Tuning the formation energy of Ge2Sb2Te3Se2 (Cm) through the share of Te replaced by S

The task is to find the share of Te replaced by S at which Ge2Sb2Te3Se2 (Cm) has a formation energy of −0.189 eV/atom. A deviation of 0.009 eV/atom is allowed. Each run uses PBE in VASP. Only a fixed set of settings is available. These are 0, 33.3, 66.7 and 100 %.

The first setting tried is 33.3 %. It yields −0.120 eV/atom. The result is above the target. We do not yet know the direction. A second run at 66.7 % gives −0.162 eV/atom. A linear estimate from the last two runs points to about 88 %. We take the nearest setting, 100 %. The result is −0.208 eV/atom. The search ends without a match. The results for 66.7 % and 100 % lie on either side of −0.189 eV/atom. Both miss the tolerance. We report 100 %, with −0.208 eV/atom, as the closest. Between the two results, a straight line reaches −0.189 eV/atom at about 86 %.